## Determination of the biaxial strain in the (0001) plane that yields a target density in Li2TaNbO6 (R3)

For Li2TaNbO6 (R3), the biaxial strain in the (0001) plane is sought at which the density comes to 5.93 g/cm³, with a tolerance of 0.01 g/cm³. The runs are PET-MAD-S 1.6 calculations performed in UPET 0.3.1. The available runs are restricted to 0, +0.8, +1.6 and +2.4 %, and no intermediate settings can be computed.

The first run, at 0 %, gives 6.07 g/cm³. The current value is too high. It is known that stretching a crystal usually lowers its density. The search therefore moves to +1.6 %, which yields 5.93 g/cm³. Since this is within the tolerance, the search terminates here, having required two runs.